For LaMnSi2 (Cmcm), we search for the biaxial strain in the (100) plane that brings the volume per atom to 19.32 Å³. A result within 0.04 Å³ counts as a match. The method is PBE, and the program is VASP 6.6.1. The runs are limited to 0, +1.2, +2.4 and +3.6 %.

We begin with a run at 0 %. It gives 18.55 Å³. The result was too low, so the setting had to change. From physics, stretching a crystal usually gives it more volume. This points to +1.2 %, which gave 18.82 Å³. A linear estimate from the last two runs gives about +3.4 %. The closest setting we have is +3.6 %. The run there gives 19.34 Å³. That is close enough to the target of 19.32 Å³. The search stops here.